This memo sets out a search for the biaxial strain in the (001) plane giving Ag3As (Pmm2) a density of 9.34 g/cm³ within 0.01 g/cm³, using r2SCAN calculations in VASP. The settings that can be calculated are -2, -1, 0, +1 and +2 %. Values in between cannot be run.

A first calculation at 0 % yields 9.24 g/cm³. It is known that stretching a crystal usually lowers its density. As the present value is too low, the next run uses −2 %, which returns 9.34 g/cm³. The result is within tolerance of the target of 9.34 g/cm³, and the search closes here.